Task: among 9 crystals of space group F-43m that contain oxygen, find one with a band gap of 2.04 eV to within 0.10 eV. Candidates are calculated one after another with rSCAN in VASP. The crystal structures were relaxed beforehand with PBE. Here is the mean atomic mass for every candidate, known before the search:

| candidate | mean atomic mass (u) |
|---|---|
| MgAl4CdO8 | 27 |
| MgGa4CdO8 | 39 |
| MgZnIn4O8 | 48 |
| MgIn4CdO8 | 52 |
| TiSiO4 | 23 |
| SiGeO4 | 27 |
| SnSiO4 | 35 |
| ZrSiO4 | 31 |
| HfSiO4 | 45 |

Earlier results for crystals of space group F-43m that contain oxygen show that those with a higher mean atomic mass mostly have a smaller band gap, which helps pick the next candidate.

Starting with HfSiO4: 5.32 eV. Since the value exceeds the target, the next candidate is MgIn4CdO8, whose mean atomic mass is higher at 52 u. Its result is 1.83 eV. That falls short. Trying a lower mean atomic mass with MgZnIn4O8 (48 u) gives 2.01 eV. This is the crystal we were looking for, found after three runs.